We searched for the pressure at which YRe2SiC (Cmcm) had a lattice parameter b of 10.859 Å, allowing a deviation of 0.005 Å. All runs used PBE in GPAW. We restricted ourselves to 0, 2, 4 and 8 GPa, because no calculations could be carried out at any other setting.

As a starting point we chose 4 GPa. The result was 10.845 Å.

We were too low at this stage. Since pressure usually shortens the lattice parameters, we moved to 2 GPa, on the side that should correct this. That run gave 10.870 Å.

The search finished with no match. Between the neighbouring settings 2 GPa and 4 GPa the result passed through the target of 10.859 Å, but neither run came within the tolerance. The closer of the two was 2 GPa, which gave 10.870 Å. A straight line through both results reached the target at about 2.9 GPa.